The task is to pick out, from 11 crystals that contain zinc, one that has an elastic constant C11 of 63.3 GPa within 4.0 GPa. We calculate the elastic constant C11 for a single candidate at a time with PET-OMat-S, run in UPET. The table below lists the mean nearest-neighbour distance of all candidates, taken from calculations done earlier.

```
candidate,mean nearest-neighbour distance (Å)
Zn4CdSe3S2 (R3m),2.43
Zn2Cd3SeS4 (R3m),2.48
MgZn3Se4 (P-4m2),2.50
Mn6ZnAgC2 (P4/mmm),2.10
LaZnAuBi2 (P3m1),2.88
HfZn2Ge (P4/mmm),2.80
Cs2ZrZn3F12 (R-3m),2.14
ZnFeCoSi (F-43m),2.50
ZnPb2Te2Se (P-3m1),3.02
ZnSiSb2 (I-42d),2.63
ZnO (P4_2/mnm),1.97
```

A helpful pattern comes from earlier results for crystals that contain zinc: when the mean nearest-neighbour distance is larger, the elastic constant C11 is mostly lower. We use this to decide where to look.

To get started, we calculate HfZn2Ge and obtain 165.8 GPa. This is too high, so we next try a crystal with a larger mean nearest-neighbour distance: ZnPb2Te2Se, whose mean nearest-neighbour distance is 3.02 Å. It gives 49.6 GPa. From a linear estimate based on the last two results, the target lies at a mean nearest-neighbour distance of about 2.99 Å. Among those left, LaZnAuBi2 is nearest (2.88 Å) and gives 74.0 GPa. This is where the search finishes, and it finishes without finding the crystal we wanted. From what we have learned so far, and following the rule behind the search, its mean nearest-neighbour distance ought to fall between 2.88 Å and 3.02 Å. None of the remaining candidates has a mean nearest-neighbour distance in that interval, so no further runs are needed. For reference, the best result came from LaZnAuBi2, at 74.0 GPa.